### Finding the biaxial strain in its plane that gives Sn4TeSe3 (single layer) a chosen ionisation energy

At which biaxial strain in its plane does the ionisation energy of Sn4TeSe3 (single layer) reach 4.295 eV, within 0.020 eV? PBEsol calculations in GPAW answer this. Runs are possible at 0, +0.75, +1.5 and +2.25 %, and at no other setting.

A first run at 0 % returns 4.064 eV. Since the first run sits at the end of the range and falls short, the next step goes the only way left. We try +1.5 % and obtain 4.293 eV. We accept this result, since it falls within the tolerance around the target 4.295 eV. The search ends after two runs.